**Screening crystals of two elements for a wanted mean nearest-neighbour distance**

Goal: find, among 12 crystals of two elements, a crystal whose mean nearest-neighbour distance is 2.75 Å give or take 0.03 Å. Method: RPBE, code: SIESTA 5.4.2, one crystal per run.

The table below lists the mean atomic mass of each candidate, which is already known.

```
candidate  structure  mean atomic mass (u)
Hf2Au         I4/mmm                184.65
Al2Ni          P-3m1                 37.55
PtSi            Pnma                111.58
Sc2O3           R-3c                 27.58
WMo        CsCl type                139.90
AlRu       CsCl type                 64.03
SiSn            C2/c                 73.40
Zr2Cu         I4/mmm                 82.00
HfC        rock salt                 95.25
AuPb2         I4/mcm                203.79
Al2Co           Fddd                 37.63
TaAl2         P6/mmm                 78.30
```

A useful guide for crystals of two elements: in earlier results, a higher mean atomic mass mostly came with a larger mean nearest-neighbour distance. We choose candidates with this in mind. Our first calculation is for PtSi: 2.45 Å. Since we fell short, we look for a higher mean atomic mass. Hf2Au, at 184.65 u, gives 3.01 Å. The linear estimate says a mean atomic mass of about 150.72 u. We pick WMo, whose mean atomic mass of 139.90 u is the closest available, and obtain 2.76 Å. That is close enough to 2.75 Å, and this crystal is the one we were after.